Search among crystals of space group P3m1 that contain nitrogen by band gap

Using GPAW 26.7.0 and PBE0@PBE, the band gap of 11 crystals of space group P3m1 that contain nitrogen is calculated one candidate at a time until a value of 1.727 eV within 0.100 eV is found. The calculations were performed on structures relaxed in advance with PBE.

Each candidate is listed below with its known mean atomic mass.

```
candidate,mean atomic mass (u)
AlGaB2N4,21.79
YAlGa4N6,39.90
AlBAsN,31.68
GaInN2,53.14
GaBPN,31.38
Al2Ga3InN6,38.50
Al7GaN8,23.17
AlGaInN3,42.26
YGaN2,46.66
MgSiN2,20.10
ZnSiN2,30.37
```

For crystals of space group P3m1 that contain nitrogen, earlier results indicate that the band gap is mostly smaller where the mean atomic mass is higher. Candidates are chosen accordingly. The first candidate is AlGaB2N4, with a calculated band gap of 5.581 eV. As the last value lies above the target, GaInN2, with a higher mean atomic mass of 53.14 u, follows. It yields 1.653 eV. The target of 1.727 eV is met, so this is the crystal that was looked for.